The question is at which pressure the lattice parameter a of CaCO3 (R-3c) reaches 4.9904 Å, within 0.0030 Å. We answer it with MACE-MPA-0 calculations in MACE 0.3.16. Only 0, 2, 4 and 6 GPa are possible settings for a run here.

The first run, at 0 GPa, gives 5.0409 Å. The current value is too high, and pressure usually shortens the lattice parameters. So the next run uses 2 GPa. The result is 5.0205 Å.

Right direction, too short a step. At 4 GPa, further on, we get 5.0045 Å. A straight line through the last two runs reaches the target at about 5.8 GPa. The nearest available setting is 6 GPa, and it gives 4.9889 Å. This is close enough to 4.9904 Å, within the tolerance. The search ends after four runs.

Laid out in one table, in the order they were done, the runs look like this:

```
pressure (GPa)   a (Å)
0               5.0409
2               5.0205
4               5.0045
6               4.9889
```